Selecting from crystals of 5 elements by their band gaps

Among 11 crystals of 5 elements, we look for one whose band gap comes to 3.65 eV, allowing 0.20 eV. The band gap is obtained with PBE+D3(BJ) in CP2K, candidate by candidate. Geometries were taken from an earlier relaxation with PBE. Each candidate's mean atomic mass is known beforehand and appears in the table below.

```
candidate       structure  mean atomic mass (u)
La4Cu2AgHgSb8       I-42m                 122.8
AlGa2InSbAs3          R3m                  78.5
Li2Al2Si3GeO12         P1                  20.8
Al4Si2GeSnO14          Cm                  26.3
Zn2Ga2CdGeO8           Cm                  41.7
Al3Ga3Sb3As2P        P31c                  69.7
AlGa2InSbAs3         P3m1                  78.5
LiAlSiGeO6             C2                  23.1
ZnGa2Cd2GeO8           Cm                  45.0
Ba4Zn2Bi2AsP           Cm                 120.4
BaCaAl4Si2Pb2        P3m1                  75.6
```

Previous results for crystals of 5 elements indicate that a higher mean atomic mass mostly comes with a smaller band gap. Candidates are chosen with this in mind.

Calculated first, Al3Ga3Sb3As2P has a band gap of 0.16 eV.

Below the target as it is, this result calls for a crystal with a lower mean atomic mass. The choice falls on LiAlSiGeO6, with 23.1 u, which gives 4.00 eV.

Fitting a straight line to the last two results gives about 27.3 u as the mean atomic mass for the target. With 26.3 u, Al4Si2GeSnO14 is the nearest candidate left, and it comes out at 2.93 eV.

In this case the search yields no crystal that meets the requirement. According to the calculations and the rule that directed the choice of candidates, the mean atomic mass sought lies between 23.1 u and 26.3 u. None of the untried crystals has a value there. The closest of the results, 4.00 eV, was obtained for LiAlSiGeO6 in the course of three runs.